Finding the right biaxial strain in the (001) plane for the maximum atomic spin moment of AlCoCuAg (I-4m2)

In this part we want to find the biaxial strain in the (001) plane at which the maximum atomic spin moment of AlCoCuAg (I-4m2) reaches 1.122 μB, within 0.008 μB. To answer this we ran calculations with PBE in FLEUR. We did not relax the structures in this step. They had already been relaxed with PBEsol. The calculations could be done at -2, -1, 0, +1 and +2 % only.

At 0 %, the result is 1.043 μB.

This is too low, and one run cannot tell us which way to go, so we tried -2 % next. It gives 0.954 μB.

A straight line through the last two runs reaches the target at about +1.8 %. The nearest setting we can use is +2 %, and it gives 1.118 μB.

This meets the target of 1.122 μB within the tolerance, which ends the search.

All of the runs described so far are summarised in the table below, in the order in which they were made.

```json
[
  {"strain (%)": 0, "max. spin moment of an atom (μB)": 1.043},
  {"strain (%)": -2, "max. spin moment of an atom (μB)": 0.954},
  {"strain (%)": 2, "max. spin moment of an atom (μB)": 1.118}
]
```